The minimum direct gap of YTeF (P4/nmm) is to be brought to 1.33 eV, within 0.01 eV, by choosing the thickness of a film with (100) faces. The calculations use Quantum ESPRESSO 7.5 with PBE. Calculations can be done at 6.1, 8.1, 10.1 and 12.2 Å and at no other setting.

The search begins at 10.1 Å, with a result of 0.95 eV.

The result falls short of the target, and a single run gives no direction. A second run at 8.1 Å yields 1.33 eV.

The result lies close enough to 1.33 eV, so the search stops after two runs.